**Finding the pressure that gives InAgO2 (R-3m) a chosen minimum direct gap**

Calculations with PBEsol in GPAW are used to answer one question: at which pressure does InAgO2 (R-3m) reach a minimum direct gap of 1.11 eV, within 0.01 eV? Runs can only be made at 0, 4, 8 and 16 GPa.

Our first run is at 0 GPa. It yields 1.02 eV. The opening run, at one extreme of the settings, fell short of the target. Because of this, only settings on one side are left. We try 8 GPa next and obtain 1.18 eV. From the last two points, a straight line predicts the target at roughly 4.5 GPa. At 4 GPa, the nearest available setting, we get 1.11 eV. We are now within the tolerance, and the search is complete.

The runs described so far are gathered below. Each row is one run, listed in the order in which it was made.

```
pressure (GPa),minimum direct gap (eV)
0,1.02
8,1.18
4,1.11
```